Among 11 crystals that contain niobium, we look for a band gap of 3.9 eV within 0.2 eV, computing each candidate with r2SCAN+D3(BJ) in the unnamed plane-wave code. We first relax all structures with r2SCAN and then run the calculations on them. The following table gives the known mean atomic mass of each candidate:

| candidate | mean atomic mass (u) |
|---|---|
| Nb2Mo3 (C2/m) | 95 |
| LaNbS4 (I4_1/a) | 60 |
| NbGaO4 (C2/m) | 38 |
| Cs3NbO8 (I-42m) | 52 |
| Ta2Nb3As5 (C2/m) | 102 |
| Sc2TaNbO8 (P2) | 41 |
| TaNbBi2O8 (P2) | 68 |
| NbIn2SbO8 (Cm) | 48 |
| TaNbGa2O8 (P2) | 45 |
| Nb2O5 (C2/m) | 38 |
| LaNbSe4 (I4_1/a) | 91 |

Among crystals that contain niobium, a higher mean atomic mass has mostly gone together with a smaller band gap in earlier results, and the search makes use of this.

For Cs3NbO8, the first candidate, we obtain a band gap of 3.4 eV. Too low. Next comes Sc2TaNbO8, with a lower mean atomic mass of 41 u. We obtain 4.2 eV. A linear estimate from the last two results places the target near a mean atomic mass of 45 u. We take TaNbGa2O8, the closest remaining candidate at 45 u, and obtain 3.8 eV. The calculation for TaNbGa2O8 gives 3.8 eV, which lies within the tolerance. The search ends after three runs.